Tuning the density of AlNi3 (Fm-3m) by pressure

The aim is to find the pressure at which AlNi3 (Fm-3m) has a density of 7.741 g/cm³, within 0.020 g/cm³. Method: WC in SIESTA. Calculations can be done at 0, 3, 6 and 12 GPa and at no other setting.

The search starts at 6 GPa, with a result of 7.831 g/cm³. The current value is too high. It is known that pressure raises the density. This points to 0 GPa, and the run there gives 7.627 g/cm³. A linear estimate from the last two runs puts the target near 3.4 GPa. The closest setting, 3 GPa, gives 7.731 g/cm³. Close enough to the target. Search finished after three runs.